**Search over share of Ta replaced by Ti for a target bulk modulus in TaC (rock salt)**

At which share of Ta replaced by Ti does the bulk modulus of TaC (rock salt) reach 306.53 GPa, within 4.00 GPa? Calculations with PBEsol in VASP answer this. Sampling is restricted to 0, 25, 50, 75 and 100 %, with nothing in between.

With 25 % as the starting point, the value is 328.99 GPa. That is too high, and one run does not show which way to go, so a second run follows at 75 %. It gives 288.70 GPa. Drawing a straight line through the last two points puts the target near 53 %, so 50 % comes next and gives 308.40 GPa. This falls within the tolerance, so the search for 306.53 GPa ends with three runs.